### Adjustment of pressure to reach the required mean nearest-neighbour distance of GaInCu2O4 (P-3m1)

At which pressure does the mean nearest-neighbour distance of GaInCu2O4 (P-3m1) come to 1.904 Å, within 0.002 Å? MACE-MPA-0 calculations in MACE were used to find out. Runs were restricted to 0, 3, 6, 9 and 12 GPa.

A first calculation at 0 GPa returned 1.926 Å. The last result was too high. The next setting, 3 GPa, was chosen on the side indicated by the fact that pressure usually brings the atoms closer together. It gave 1.915 Å. A linear estimate from the last two results put the target at about 6.0 GPa. The run was made at 6 GPa, the closest setting, and gave 1.905 Å. That value lay within the tolerance, and the search was closed.